### Identifying a crystal with a specified effective electron mass among crystals of four elements

Which of 13 crystals of four elements has an effective electron mass of 0.625 mₑ, to within 0.020 mₑ? To answer this, candidates are calculated one after another with LDA, using FLEUR MaX-R8.1. Before the present calculations, rev-vdW-DF2 had been used to relax the crystal structures. Earlier calculations provide the minimum direct gap for every candidate, as set out in the following table.

```
candidate    structure  minimum direct gap (eV)
HfSn2SeS5         P3m1                     1.04
GeBi2Sb2S7       P-3m1                     0.35
GeBi2Sb2I2        R-3m                     0.34
Sc2GeSb2Se7      P-3m1                     0.42
MgGe2SnO4         I4mm                     1.53
GeBi3SbS7         P3m1                     0.45
Sn4TeSeS2           Pm                     0.74
Ge2BiSbTe5        P3m1                     0.38
WMoSe3S           P3m1                     1.41
GeBiSb3S7         P3m1                     0.30
GeBiSbTe4          R3m                     0.33
GeSnSeS         Pmc2_1                     0.78
GeBi3SbTe7        P3m1                     0.31
```

Within crystals of four elements, earlier results suggest that the effective electron mass is mostly larger where the minimum direct gap is larger. The candidates are chosen with this in mind.

The first candidate is GeSnSeS, whose effective electron mass comes out as 0.299 mₑ. Since the value falls short of the target, the next candidate was chosen with a larger minimum direct gap. This is WMoSe3S, at 1.41 eV, and the result was 0.524 mₑ. The result lies below the target. Accordingly, MgGe2SnO4 was selected, whose minimum direct gap of 1.53 eV is larger. Its calculation yielded 0.632 mₑ. As this agrees with the target of 0.625 mₑ, the crystal in question is the one sought, found after three runs.